### Finding the biaxial strain in the (001) plane that gives HfTiSi2O8 (I-4m2) a chosen mean nearest-neighbour distance

This search looks for the biaxial strain in the (001) plane at which the mean nearest-neighbour distance of HfTiSi2O8 (I-4m2) equals 1.6935 Å, to within 0.0020 Å. All runs are done with PET-OMat-S in UPET. The search is limited to the settings -2.4, -1.2, 0, +1.2 and +2.4 %, since runs are possible there and nowhere else.

A first run at 0 % gives 1.7092 Å.

The current result is too high, and stretching a crystal usually moves its atoms apart. The search therefore continues with −2.4 %, which gives 1.6942 Å. This result is close enough to the target, so no further run is needed.